To find the pressure at which the mean nearest-neighbour distance of SrZrAl2O6 (P4/mmm) comes to 1.9793 Å within 0.0010 Å, we ran r2SCAN calculations in VASP. Calculations could be set up at 0, 2, 4, 6 and 8 GPa and at no other settings.

We started at 4 GPa, which gave 1.9686 Å. Because pressure usually brings the atoms closer together and the last result was too low, the next setting followed directly: 2 GPa. Its run gave 1.9738 Å. A linear estimate from the last two runs gave about −0.1 GPa. At 0 GPa, the nearest available setting, the result was 1.9792 Å. The value was within the tolerance, so we stopped after three runs.